Search over the biaxial strain in the (0001) plane for a target minimum direct gap of GaIn3O6 (R3)

For GaIn3O6 (R3), the biaxial strain in the (0001) plane was varied to bring the minimum direct gap to 1.19 eV, within 0.01 eV. Each run was a PBE calculation in CP2K. Because runs were possible at -2.4, -1.6, -0.8 and 0 % only, the search was restricted to this set of settings.

I started at 0 %, which gave 1.11 eV.

With the first result too low at the outermost setting, only one direction was left to search. I then ran −1.6 %, and it gave 1.19 eV.

As this was close enough to 1.19 eV, the search was finished.